We require the biaxial strain in the (001) plane that brings the minimum direct gap of Al2Ga3InN6 (Cm) to 1.63 eV (tolerance 0.01 eV). Runs were made with the unnamed plane-wave code at the PBE level. For this study, calculations are possible at -2, -1, 0, +1 and +2 % and at no other setting.

The initial run was made at +2 % and gave 1.58 eV. Because the first setting was at the edge of the range and its value was too low, the remaining settings all lie in one direction. +1 % follows and returns 1.63 eV. The value falls within tolerance, which concludes the search after two runs.